### Selecting one of the crystals that contain magnesium by band gap

This section records a search among 10 crystals that contain magnesium for one with a band gap of 1.518 eV, within 0.200 eV. Each candidate was calculated in turn with RPBE in GPAW 26.7.0. I had relaxed the crystal structures with r2SCAN before these calculations. The mean atomic mass of each candidate is already known and is listed below.

| candidate | structure | mean atomic mass (u) |
|---|---|---|
| MgHgSe2 | P6_3mc | 95.7 |
| Sr2MgTeO6 | Fm-3m | 42.3 |
| Mg4HgTe5 | I-4 | 93.6 |
| MgPbSe2 | P6_3mc | 97.4 |
| MgCd2TeO6 | Fm-3m | 47.3 |
| MgGe2TeO6 | Fm-3m | 39.3 |
| MgZnHgTe3 | Cm | 112.2 |
| Sr2MgSi2O7 | P-42_1m | 30.6 |
| Ba2MgTeO6 | Fm-3m | 52.3 |
| Sr4MgCdSi4O14 | P-4 | 34.3 |

For crystals that contain magnesium, earlier results indicate that a higher mean atomic mass mostly goes with a smaller value of band gap, and I chose the candidates with this in mind.

1. For the first candidate, Sr2MgTeO6, the band gap is 2.782 eV.
2. The result lies above the target, so the next candidate was Ba2MgTeO6, with a higher mean atomic mass of 52.3 u. Its result is 2.274 eV.
3. Since the result is too high, the next candidate has a higher mean atomic mass. I chose Mg4HgTe5 (93.6 u), which gives 1.726 eV.
4. A straight line through the last two results puts the target at a mean atomic mass of about 109.3 u. Of the remaining candidates, MgZnHgTe3 comes nearest, at 112.2 u. It gives 0.976 eV.
5. A straight line through the last two results puts the target at a mean atomic mass of about 98.8 u. Of the remaining candidates, MgPbSe2 comes closest (97.4 u), and it gives 1.424 eV.

This is the crystal sought, with a value that matches 1.518 eV within the tolerance.